We looked for the biaxial strain in the (001) plane that brings the volume per atom of MgZnO2 (Cm) to 11.919 Å³, with a tolerance of 0.010 Å³, using rigid-ion Morse in LAMMPS. Our choice was restricted to the settings we could actually run, which were -1.5, -0.75, 0, +0.75 and +1.5 %.

At 0 %, the result is 11.843 Å³. Since stretching a crystal usually gives it more volume and our value was too low, it made sense to try +1.5 % next. That run gave 11.979 Å³.

Drawing a straight line through the last two results puts the target near +0.84 %, so we ran the closest available setting, +0.75 %, and got 11.914 Å³. We stopped here, since this result is within the tolerance. In total the search took three runs.